Search over strain along [0001] under uniaxial stress for AlN (wurtzite): the maximum zone-centre phonon frequency without LO shift should come to 739.8 cm⁻¹ within 1.0 cm⁻¹. Calculations: PBEsol+D3, SIESTA 5.4.2. Runs are limited to -1.6, -0.8, 0, +0.8 and +1.6 %.

The first run, at 0 %, gives 728.5 cm⁻¹.

Too low. One run does not show which way to go, so a second run is made at +0.8 %: 723.3 cm⁻¹.

On a straight line through the last two runs, the target falls at about -1.74 %. The run at -1.6 %, closest to that, gives 742.0 cm⁻¹.

The target lies between the results at -1.6 % and 0 %, so the next run is at -0.8 %: 736.0 cm⁻¹.

No available setting is within the tolerance. Between the neighbouring settings -1.6 % and -0.8 % the result passes 739.8 cm⁻¹, but neither value is near enough. -1.6 % is closer and gives 742.0 cm⁻¹. Drawing a straight line between the two results gives about -1.31 % as the crossing point.